# Progress on finding a wanted transverse speed of sound among crystals of four elements

Among 14 crystals of four elements, we look for a transverse speed of sound of 1.453 km/s within 0.070 km/s, running SevenNet-0 calculations in SevenNet for one candidate at a time. The table below lists the mean atomic mass of each candidate, which is already known.

\begin{tabular}{lr}
\hline
candidate & mean atomic mass (u) \\
\hline
Ba2TiPbO6 (P4mm) & 63 \\
Y4Ti3NiO12 (P-1) & 37 \\
In2SiGeO7 (Cm) & 40 \\
ZrHfAl4C5 (R3m) & 40 \\
TiTaVN3 (P-6) & 54 \\
La2AlGaO6 (C2/m) & 47 \\
LaYNb2O8 (C2) & 45 \\
Sr2TiNbO6 (P4/mmm) & 41 \\
TiMoSi2Ge2 (F222) & 58 \\
HfZn2SiO6 (R3) & 43 \\
LaNi2SiGe (I4mm) & 71 \\
MgCd2CoO4 (P3m1) & 47 \\
Sr2ZrNbO6 (P4/mmm) & 46 \\
SrCaPd8Sn4 (I422) & 104 \\
\hline
\end{tabular}

Earlier results for crystals of four elements show that those with a higher mean atomic mass mostly have a lower transverse speed of sound, and this guides the choice.

The search begins with TiMoSi2Ge2. Its transverse speed of sound is 2.656 km/s. The last value lies above the target, so the next candidate needs a higher mean atomic mass. We choose LaNi2SiGe (71 u), which gives 2.264 km/s. By linear estimate from the last two results, the target lies near a mean atomic mass of 98 u. The closest remaining candidate, SrCaPd8Sn4 at 104 u, gives 1.423 km/s. The result identifies this crystal as the one sought, which completes the search.